# LiNb2AlO6 (Pmm2): setting the lattice parameter c by changing the pressure

The target is a lattice parameter c of 3.9413 Å for LiNb2AlO6 (Pmm2), with a tolerance of 0.0030 Å. The pressure is varied, and each setting is calculated with PBEsol in VASP. Only the values 0, 2, 4, 6 and 8 GPa can be sampled in the calculations.

At 0 GPa, the first run gives 3.9907 Å. The value is too high at this point. We moved to 2 GPa, since pressure usually shortens the lattice parameters. The new value is 3.9692 Å.

The last two runs, joined by a straight line, point to about 4.6 GPa. At 4 GPa, the nearest available setting, the result is 3.9543 Å. From a straight line through the last two points, the target lies at about 5.7 GPa. The run at 6 GPa gives 3.9433 Å. The value is within the tolerance. No further runs are needed. The search took four runs.